Search over pressure for a target maximum zone-centre phonon frequency without LO shift of YNiBi (half-Heusler)

The question here is at which pressure the maximum zone-centre phonon frequency without LO shift of YNiBi (half-Heusler) comes within 1.00 cm⁻¹ of 212.83 cm⁻¹. I answered it with PBEsol calculations in VASP 6.6.1. I can only run the calculation at the following settings: 0, 2, 4 and 8 GPa.

I started at 0 GPa, which gives 185.19 cm⁻¹. The first run was at an extreme setting and gave a value that was too low. Only settings on one side of it remain, so I continued with 2 GPa, which gives 192.68 cm⁻¹. Drawing a straight line through the last two points puts the target at about 7.4 GPa. At 8 GPa, the closest available setting, the result is 213.43 cm⁻¹. The result meets the target of 212.83 cm⁻¹ within the tolerance, so the search ends after three runs.